This example searches 12 films that contain copper for a work function of 4.64 eV, within 0.03 eV. Using the unnamed code with PBE, we calculate the candidates one by one.

We begin with what is already known. Earlier calculations provide the mean nearest-neighbour distance for every candidate, and these values are collected here.

| candidate | crystal structure | film | mean nearest-neighbour distance (Å) |
|---|---|---|---|
| InCu2Sb(11-20) | P-6m2 | 10.5 Å | 2.61 |
| Al5NiCu4(010) | Cm | 6.1 Å | 2.47 |
| CoCu(100) | C2/m | 4.1 Å | 2.41 |
| Cu3AgPt(11-20) | R3m | 8.2 Å | 2.53 |
| TiAlCu2(110) | P4mm | 6.2 Å | 2.50 |
| CaLaCu4Ge4(010) | C2/m | 8.4 Å | 2.57 |
| Ni2Cu3(10-11) | R-3m | 8.7 Å | 2.46 |
| Al2NiCu(010) | Cm | 4.4 Å | 2.46 |
| LiZrNbCu(010) | Pmm2 | 6.5 Å | 2.66 |
| AlNiCu(010) | Cm | 6.8 Å | 2.44 |
| MgCoCu4O6(100) | – | 8 Å, Mg at the surface | 1.90 |
| InCu2Au2Sn3(010) | – | 11 Å, In at the surface | 2.67 |

In earlier results for films that contain copper, the mean nearest-neighbour distance and the work function have mostly moved in opposite directions, so that a larger mean nearest-neighbour distance usually means a smaller work function. We follow this pattern when choosing the next candidate.

First we calculate MgCoCu4O6(100) and obtain 4.75 eV. This is above the target. A larger mean nearest-neighbour distance should help. CoCu(100) has a mean nearest-neighbour distance of 2.41 Å, and its result is 4.76 eV. CoCu(100) does not behave as the rule of thumb predicts, since its result moved away from the target. So other factors besides the mean nearest-neighbour distance play a part, and the search continues. Next comes Al5NiCu4(010), chosen for its larger mean nearest-neighbour distance of 2.47 Å because the last result was too high, and it yields 4.63 eV. Since the result lies within the tolerance of the target, this is the crystal we were searching for.